The pressure is sought at which ZrSiS4 (I4_1/amd) has a minimum direct gap of 3.40 eV within 0.01 eV. Each run is a PBEsol0 calculation in VASP. The crystal structures were relaxed beforehand with HSE06. Runs can be performed at 0, 1, 2 and 4 GPa and at no other setting.

At 0 GPa, the first result is 3.37 eV. With the first run at an extreme setting giving too low a value, the search can continue on one side only. It continues with 2 GPa, which gives 3.40 eV. The target 3.40 eV is met within the tolerance, which ends the search after two runs.